# Search over pressure for a target lattice parameter c in Sr2Cl2O (Cmmm)

Using revPBE in SIESTA 5.4.2, we searched for the pressure that brings the lattice parameter c of Sr2Cl2O (Cmmm) to 3.419 Å, with a tolerance of 0.005 Å. The calculations could only be carried out at 0, 1.5, 3 and 6 GPa, so the answer has to be read from these settings.

We began at 0 GPa and obtained 3.512 Å. The value obtained so far was too high, and since pressure usually shortens the lattice parameters, the search moved to 3 GPa, which gave 3.458 Å. The last two runs, joined by a straight line, point to about 5.2 GPa. At 6 GPa, the nearest setting we could use, the calculation gave 3.416 Å. Since this is within the tolerance, the search was complete.